Which of 10 crystals of space group Pnnm has a band gap of 1.92 eV, within 0.05 eV? We calculate the band gap one candidate at a time with r2SCAN+rVV10 in VASP. Previously calculated volumes per atom of the candidates are given below.

| candidate | volume per atom (Å³) |
|---|---|
| FeS2 | 13.368 |
| RuSe2 | 18.280 |
| FeSe2 | 16.305 |
| RuP2 | 14.479 |
| NiAs2 | 16.125 |
| Mg2C3 | 12.395 |
| RuSb2 | 21.325 |
| FeTe2 | 20.944 |
| RuAs2 | 16.754 |
| WSb2 | 22.714 |

Guided by earlier results, in which crystals of space group Pnnm with a larger volume per atom mostly show a smaller band gap, the search proceeds accordingly. First, FeSe2 is calculated: 0.75 eV. The value is too low. Mg2C3, with a smaller volume per atom (12.395 Å³), gives 1.93 eV. This is the crystal sought, found after two runs.